We need the biaxial strain in the (001) plane that brings the minimum direct gap of InF3 (ReO3 type) to 4.43 eV, within 0.02 eV. Runs are made with WC in Elk. Before these calculations, the structures were relaxed with r2SCAN. Results can be obtained only for -3.6, -2.4, -1.2 and 0 %.

Start at 0 %. Result: 4.28 eV. The first run used a setting at the end of the range. Its result was too low. Only settings on one side remain. The next run uses -2.4 %. It gives 4.54 eV. A straight line through the last two runs reaches the target at about -1.4 %. The nearest available setting is -1.2 %. It gives 4.42 eV. This is within the tolerance. The search ends after three runs.